**Locating the biaxial strain in the (010) plane at which Cu2SiSe3 (Cc) attains a given band gap**

A series of N12-SX calculations in VASP was undertaken to establish the biaxial strain in the (010) plane at which the band gap of Cu2SiSe3 (Cc) lies within 0.009 eV of 1.640 eV. Prior to these calculations, the crystal structures had been relaxed with r2SCAN. Calculations can be carried out only at the following settings: -2.4, -1.6, -0.8 and 0 %.

The initial run was made at 0 % and produced 1.455 eV.

The starting setting was the most extreme one available. Its value fell short of the target. Settings on the far side do not exist, so the search moved the other way. With -1.6 %, the value is 1.581 eV.

A straight line through the last two runs reaches the target at about -2.35 %. The nearest available setting is -2.4 %, which gave 1.642 eV.

This value agrees with the target of 1.640 eV within the tolerance, and the search ends here.